**Selecting from crystals that contain cadmium by maximum zone-centre phonon frequency without LO shift**

The task is to find, among 8 crystals that contain cadmium, one whose maximum zone-centre phonon frequency without LO shift equals 649 cm⁻¹ within 20 cm⁻¹. Calculations with MACE-MPA-0 in MACE 0.3.16 are done one candidate at a time.

Earlier calculations give the bulk modulus for every candidate. The following table lists them.

```
candidate          bulk modulus (GPa)
ZnCdSnO4 (Imma)                125.04
CdGeN2 (R3m)                   115.80
TaCd2SbAs4 (Pmm2)               50.65
Cd5TeSeS3 (Imm2)                44.45
Y2ZrCdO6 (P2_1/c)              110.84
Mg3CdO4 (C2/m)                 138.09
Zn2Cd4Se5S (P3m1)               46.07
MgZn4Cd3O8 (Pm)                107.17
```

Among crystals that contain cadmium, a higher bulk modulus mostly goes with a higher maximum zone-centre phonon frequency without LO shift. We use this to guide the search. The search starts with Zn2Cd4Se5S, which gives 263 cm⁻¹. Too low. We move to a higher bulk modulus and select CdGeN2, with 115.80 GPa. There the value is 737 cm⁻¹. On a linear estimate, the target corresponds to a bulk modulus of about 102.85 GPa. The nearest remaining candidate is MgZn4Cd3O8, with a bulk modulus of 107.17 GPa. It yields 529 cm⁻¹. Drawing a straight line through the last two points, we expect the target at a bulk modulus of roughly 112.15 GPa. We take Y2ZrCdO6 (110.84 GPa), the nearest remaining. The result is 670 cm⁻¹. The search ends here without a match. The results so far, together with the rule that guided the search, place the wanted crystal at a bulk modulus between 107.17 GPa and 110.84 GPa. None of the untried candidates lies in that range. The closest result was that of Y2ZrCdO6, at 670 cm⁻¹.